Objective: a band gap of 11.3 eV ± 0.1 eV for MgZrF6 (Fm-3m), reached by adjusting the pressure. Method: GLLB-SC, run in GPAW 26.7.0. The geometries were taken from a previous relaxation with PBE. Only 0, 5, 10 and 20 GPa are available as settings for the runs.

Run 1 at 10 GPa: 11.7 eV. The result lies above the target. A second run at 5 GPa is made to find the direction and yields 11.6 eV. Not far enough yet. At 0 GPa, further along, the value is 11.3 eV. This is within tolerance of the target, and the search ends.